This search targets a density of 5.33 g/cm³, within 0.01 g/cm³, for NbMo3SeS7 (P3m1). The variable is the biaxial strain in the (0001) plane, and PBE+D3(BJ) calculations in GPAW supply each value. We restrict the runs to -1, -0.5, 0, +0.5 and +1 %, and no intermediate settings are computed.

A first run at 0 % returns 5.30 g/cm³.

The current result is too low, and stretching a crystal usually lowers its density. The next run therefore uses -0.5 % and yields 5.35 g/cm³.

The target of 5.33 g/cm³ falls between the results for -0.5 % and 0 %, and no setting lies between these two. Neither result is within the tolerance. The best available choice is -0.5 %, with 5.35 g/cm³, while a straight line between the two results reaches the target at about -0.30 %.